The aim is to find the pressure at which the mean nearest-neighbour distance of Zr3Hf2O10 (R-3m) reaches 2.199 Å, within 0.001 Å. This is determined by calculations with SevenNet-0 in SevenNet. No settings other than 0, 2, 4, 6 and 8 GPa are accessible in the calculations.

The search was started at 0 GPa, where a value of 2.205 Å was obtained. As the result is too high and pressure usually brings the atoms closer together, the search was moved accordingly. With 4 GPa, 2.193 Å was obtained. From a straight line through the last two points, the target is expected at approximately 2.0 GPa, so the nearest available setting, 2 GPa, was used next, giving 2.199 Å. This lies within the tolerance, and the search was completed.